The aim here is to find at which share of S replaced by Te the formation energy of Cd4SeS3 (Cm) comes to -0.517 eV/atom, within 0.010 eV/atom. I answer this with PBEsol calculations in VASP. Calculations can be carried out only at the following settings: 0, 33.3, 66.7 and 100 %.

I started the search at 66.7 %, which gave -0.455 eV/atom. With the result above the target and no direction yet known, I tried 0 % next, which gave -0.600 eV/atom. A straight line through the last two runs reaches the target at about 38 %. The nearest available setting is 33.3 %, which gave -0.516 eV/atom. The result agrees with the target within the tolerance, and the search was complete after three runs.